The task is to find a crystal with a band gap of 2.80 eV, within 0.20 eV, among 11 crystals of two elements. The band gap of each candidate is computed separately with HSE03 in VASP 6.6.1.

Known values of the mean atomic mass for the candidates are as follows.

| candidate | structure | mean atomic mass (u) |
|---|---|---|
| CaO | rock salt | 28.04 |
| K2S | antifluorite | 36.75 |
| AgI | rock salt | 117.39 |
| K2Se | antifluorite | 52.39 |
| MgS | wurtzite | 28.18 |
| MgS | zinc blende | 28.18 |
| SiO2 | I-42d | 20.03 |
| AlN | zinc blende | 20.49 |
| BeS | zinc blende | 20.54 |
| NaF | rock salt | 20.99 |
| BAs | zinc blende | 42.87 |

In earlier results for crystals of two elements, crystals with a higher mean atomic mass mostly have a smaller band gap. This rule, which applies to crystals of two elements, directs the search.

Start with AgI. The result is 1.69 eV.

The result falls short of the target. We therefore choose K2Se, whose mean atomic mass is lower (52.39 u), and obtain 2.82 eV.

Since this agrees with the target 2.80 eV, the crystal sought has been found.